The aim is to find which of 11 crystals that contain tellurium has a band gap of 4.13 eV, to within 0.10 eV. The band gap is calculated for one candidate at a time with r2SCAN in the unnamed code.

The candidates and their shortest interatomic distance, taken from earlier calculations, are shown below.

| candidate | shortest distance (Å) |
|---|---|
| CdTe (zinc blende) | 2.840 |
| GeTe (R3m) | 2.815 |
| MoTe2 (Fm-3m) | 2.875 |
| ZnTe (zinc blende) | 2.647 |
| BeTe (rock salt) | 2.685 |
| SnTe (rock salt) | 3.185 |
| BeTe (zinc blende) | 2.450 |
| HgTe (zinc blende) | 2.846 |
| TeO2 (fluorite) | 2.311 |
| Ba2CaTeO6 (Fm-3m) | 1.930 |
| MgTe (wurtzite) | 2.799 |

In earlier results for crystals that contain tellurium, those with a larger shortest interatomic distance have mostly had a smaller band gap. This trend, which holds for crystals that contain tellurium, is used to guide the choice.

The first candidate is BeTe (rock salt), with a band gap of 0.00 eV. The result falls short of the target, so a crystal with a smaller shortest interatomic distance is needed. Ba2CaTeO6, with 1.930 Å, gives 4.17 eV. This is the crystal being sought, so the search ends here.